### Among crystals that contain tantalum: which crystal has the mean nearest-neighbour distance we need

The task: among 12 crystals that contain tantalum, find one whose mean nearest-neighbour distance is 2.124 Å, within 0.030 Å. We run MACE-MPA-0 in MACE for one crystal at a time.

Here is the mean atomic mass of each candidate. These values are already known.

```json
[
  {"candidate": "Ta3WSi8 (Immm)", "mean atomic mass (u)": 79},
  {"candidate": "TaNbN2 (Pmmn)", "mean atomic mass (u)": 75},
  {"candidate": "ScTaPb2O6 (Imm2)", "mean atomic mass (u)": 74},
  {"candidate": "TaWN2 (Amm2)", "mean atomic mass (u)": 98},
  {"candidate": "TaIrSi2 (Pmn2_1)", "mean atomic mass (u)": 107},
  {"candidate": "YTaO4 (P2_1)", "mean atomic mass (u)": 56},
  {"candidate": "YTaNbAlO8 (P2)", "mean atomic mass (u)": 43},
  {"candidate": "Ta2SiGe (Pmm2)", "mean atomic mass (u)": 116},
  {"candidate": "TiTa2NbN4 (P2/m)", "mean atomic mass (u)": 70},
  {"candidate": "TaNb2CN2 (C2/m)", "mean atomic mass (u)": 68},
  {"candidate": "Ta2Pb2O7 (Fd-3m)", "mean atomic mass (u)": 81},
  {"candidate": "LuTaSi2O8 (I-4)", "mean atomic mass (u)": 45}
]
```

Earlier results for crystals that contain tantalum link the two properties: a higher mean atomic mass mostly comes with a larger mean nearest-neighbour distance. This holds for crystals that contain tantalum, and we use it to guide the choice.

First up is TaWN2, with a mean nearest-neighbour distance of 2.180 Å. This is too high, so we go to a crystal with a lower mean atomic mass. That is Ta2Pb2O7, with 81 u. Its result is 2.104 Å. It meets the target within the tolerance. We have found our crystal.